Finding a crystal with a target density of states near the Fermi level among films that contain barium

The aim is to find, among 11 films that contain barium, one with a density of states near the Fermi level of 1.51 states/eV per atom to within 0.04 states/eV per atom. Each candidate is calculated in turn with PBE in Quantum ESPRESSO 7.5.

The table lists the mean nearest-neighbour distance for each candidate, taken from earlier calculations.

| candidate | crystal structure | film | mean nearest-neighbour distance (Å) |
|---|---|---|---|
| BaNi2As2(001) | C2/m | 11.9 Å | 2.52 |
| Ba2Ca3Si10(11-20) | – | 10 Å, Ba at the surface | 2.62 |
| BaHfZn2(110) | P4/mmm | 9.9 Å | 2.94 |
| BaSi(100) | Cmcm | 5.0 Å | 2.81 |
| K2Ba3Sr3(11-20) | R3m | 7.1 Å | 4.25 |
| BaNiCuAs2(100) | I-4m2 | 4.2 Å | 2.49 |
| BaYAs(100) | I4/mmm | 4.5 Å | 3.03 |
| Ba2InBi(110) | Amm2 | 5.4 Å | 3.38 |
| Ba2RuO4(001) | I4/mmm | 13.6 Å | 2.24 |
| BaCuRuAs2(100) | I-4m2 | 4.1 Å | 2.52 |
| BaCoNiAs2(100) | I-4m2 | 4.0 Å | 2.46 |

The choice is guided by earlier results for films that contain barium: where the mean nearest-neighbour distance is larger, the density of states near the Fermi level is mostly higher as well.

1. First, BaCoNiAs2(100): the result is 0.74 states/eV per atom.
2. The result falls short of the target. We move to a larger mean nearest-neighbour distance and take Ba2InBi(110) (3.38 Å), which yields 0.75 states/eV per atom.
3. This is too low, so the next candidate has a larger mean nearest-neighbour distance: K2Ba3Sr3(11-20), with 4.25 Å. It gives 1.53 states/eV per atom.

This crystal falls within the tolerance and is therefore the match. The search took three runs.